Problem: at which pressure does the volume per atom of LuNiSb (half-Heusler) reach 19.71 Å³, within 0.06 Å³? Calculations with PBEsol in VASP answer this. The setting must be one of 0, 2, 4 and 8 GPa, as no other runs are possible.

To begin, 4 GPa is tried, giving 19.04 Å³.

The value so far is too low. Since pressure lowers the volume per atom, the next setting is 0 GPa, which gives 19.71 Å³.

This is within the tolerance, so the search ends here.